Volume per atom of InAs (wurtzite) as a function of biaxial strain in the (0001) plane

Which biaxial strain in the (0001) plane gives InAs (wurtzite) a volume per atom of 28.71 Å³, within 0.03 Å³? This is found by calculation, with r2SCAN in VASP 6.6.1. The available settings are -0.5, 0, +0.5 and +1 %, and no others.

The first run, at 0 %, gives 28.49 Å³.
The value so far is too low. Since stretching a crystal usually gives it more volume, the next setting is +1 %, on the side this points to. It gives 28.91 Å³.
A straight line through the last two runs reaches the target at about +0.52 %. The nearest available setting, +0.5 %, gives 28.70 Å³.
This is close enough, and the search ends.